Matching a wanted effective electron mass for KLaHfTiO6 (Pmm2) by adjusting the biaxial strain in the (100) plane

Find the biaxial strain in the (100) plane for which the effective electron mass of KLaHfTiO6 (Pmm2) is 1.259 mₑ, to within 0.030 mₑ. The effective electron mass comes from PBEsol calculations in GPAW 26.7.0. The available settings are -1.2, 0, +1.2 and +2.4 %. There are no runs at any other setting.

The first calculation, at 0 %, yields 1.040 mₑ.

Too low, and one run alone gives no direction. At -1.2 % the result is 0.916 mₑ.

Draw a straight line through the last two points: it hits the target near +2.1 %. We take +2.4 %, the closest setting, and get 1.552 mₑ.

On a straight line through the last two results, the target sits at about +0.7 %. At +1.2 %, the nearest setting, we get 1.268 mₑ.

This lies within the tolerance of the target, and the search is done.